## Crystals of space group P4/nmm that contain gallium: locating a crystal with a prescribed elastic constant C33

To identify a crystal with an elastic constant C33 of 70.44 GPa (tolerance 3.00 GPa) among 9 crystals of space group P4/nmm that contain gallium, PET-OMat-S calculations were run in UPET for one candidate at a time.

The volume per atom of each candidate, known from earlier calculations, is listed below.

| candidate | volume per atom (Å³) |
|---|---|
| LaZn2GaAs | 20.56 |
| ZnCr4Ga | 12.82 |
| MgCr4Ga | 13.54 |
| Cr4GaIn | 13.72 |
| YMnGa | 19.77 |
| SrGa2CdPd | 22.48 |
| Cr4AlGa | 12.67 |
| BaZn2Ga2 | 22.87 |
| YTiGa | 21.77 |

The choice was guided by earlier results for crystals of space group P4/nmm that contain gallium, in which a larger volume per atom mostly went with a lower elastic constant C33.

1. The first candidate was YTiGa, for which the elastic constant C33 came out as 109.86 GPa.
2. The next candidate, BaZn2Ga2, was chosen for its larger volume per atom of 22.87 Å³, because the previous value was too high. It gave 69.29 GPa.

The search was concluded with BaZn2Ga2, which yielded 69.29 GPa after two runs.